Biaxial strain in the (0001) plane as a means to set the mean nearest-neighbour distance of CuPt (P3m1)

At which biaxial strain in the (0001) plane does the mean nearest-neighbour distance of CuPt (P3m1) reach 2.6196 Å, within 0.0005 Å? We answer this with CHGNet 0.3.0 calculations in the chgnet package. Calculations are available only at 0, +0.75, +1.5 and +2.25 %.

At 0 %, the result is 2.6239 Å. An end setting was tried first, and its result exceeded the target. Settings on one side are left, so +1.5 % is run next, yielding 2.6158 Å. The last two results, joined by a straight line, meet the target near +0.80 %. At +0.75 %, the closest available setting, the value is 2.6195 Å. This is within tolerance of the target, and no further runs are needed.